The target is a work function of 4.87 eV, within 0.05 eV. The candidates are 12 films with (110) faces. Each run uses vdW-DF-C09 in SIESTA 5.4.2 on one candidate.

Previous calculations provide the mean nearest-neighbour distance of all candidates. The table below lists them.

```
candidate,crystal structure,film,mean nearest-neighbour distance (Å)
Co5Mo4Si6(110),–,"9 Å, Mo at the surface",2.310
MoSi2(110),I4/mmm,6.8 Å,2.567
V(110),bcc,12.6 Å,2.502
TiTaAl2Ag4(110),–,"8 Å, Ta at the surface",2.691
TiAl2Ag4W(110),–,"8 Å, W at the surface",2.687
TiNbAl2Ag4(110),–,"8 Å, Nb at the surface",2.716
InNi2Sn(110),Heusler,9.0 Å,2.648
Li2CdAg(110),–,"9 Å, Ag at the surface",2.758
LiBi(110),P4/mmm,16.5 Å,3.112
Li4Cd2CuAg(110),–,"9 Å, Cu at the surface",2.642
CoSi2(110),–,"9 Å, Si at the surface",2.306
Ga4Ni3(110),C2/m,10.9 Å,2.392
```

Among films with (110) faces, a larger mean nearest-neighbour distance mostly goes with a smaller work function. The search uses this to pick candidates.

1. The first candidate is TiNbAl2Ag4(110). Its work function comes out as 4.28 eV.
2. This result is too low. A crystal with a smaller mean nearest-neighbour distance is therefore next. This is Ga4Ni3(110), with a mean nearest-neighbour distance of 2.392 Å. It gives 4.22 eV.
3. Contrary to the rule of thumb, Ga4Ni3(110) moved the result away from the target. Other factors besides the mean nearest-neighbour distance play a part. The search goes on from here. To bring the value up, a smaller mean nearest-neighbour distance was needed. CoSi2(110), at 2.306 Å, was calculated and returned 4.86 eV.

This value is close enough to the target. No further crystal is checked.